ZnCd2Te2S (Imm2): finding the biaxial strain in the (001) plane that gives a chosen minimum direct gap

This section determines the biaxial strain in the (001) plane at which ZnCd2Te2S (Imm2) attains a minimum direct gap of 1.419 eV, with a tolerance of 0.008 eV. All runs use HSE06@PBE in GPAW. The structures used here come from an earlier relaxation with LDA. Calculations can be run only at the settings -2, -1, 0, +1 and +2 %.

Starting at −1 %, we obtain 1.468 eV.

The first result is too high. A second run at +1 % is needed to see the trend, and it gives 1.549 eV.

By a linear estimate, the target lies at about −2.2 %. The closest setting we can use is −2 %, which gives 1.423 eV.

With this result the target is met within the tolerance. In total the search took three runs.